The goal is a mean nearest-neighbour distance of 1.857 Å for Ge3N4 (P31c), within 0.001 Å. We look for the biaxial strain in the (0001) plane that gives it. The runs use PET-OMat-S in UPET. Nothing between the listed points is computed. The available settings are -2, -1, 0, +1 and +2 %.

The first run is at 0 %. It gives 1.851 Å.

The value came out too low. What we know is that stretching a crystal usually moves its atoms apart. So +2 % is the sensible next step. It gives 1.864 Å.

Use the last two points for a linear estimate. That gives about +0.9 %. The available setting nearest to it is +1 %, with 1.857 Å.

That result falls inside the tolerance. The search ends here, with three runs in total.